At which pressure does the minimum direct gap of BaAlGeH (P3m1) equal 1.259 eV, within 0.006 eV? PBEsol calculations in CP2K are used to answer this. Runs are available at 0, 2, 4 and 8 GPa and at no intermediate or further settings.

A first run at 0 GPa results in 1.190 eV. The first run used a setting at one end of the available range, and the result was too low. Only settings on one side are therefore left, and 2 GPa was run next. It gave 1.221 eV. A linear estimate from the last two results gives about 4.5 GPa. The closest setting that can be used is 4 GPa, and it gives 1.260 eV. Since this is close enough to 1.259 eV, the search is complete.